Search over strain along [100] under uniaxial stress for a target volume per atom of AlGa2N3 (Cm)

This section records a search for the strain along [100] under uniaxial stress at which the volume per atom of AlGa2N3 (Cm) equals 11.050 Å³ to within 0.010 Å³. All runs used PET-MAD-S 1.6 in UPET 0.3.1. Only the settings -1.5, 0, +1.5 and +3 % are open to calculation here.

I started at +3 %, which gives 11.226 Å³.

So far the value is too high. Since stretching a crystal usually gives it more volume, I moved to 0 %, which gives 11.055 Å³. I accepted this value, since it lies within the tolerance, and made no further runs.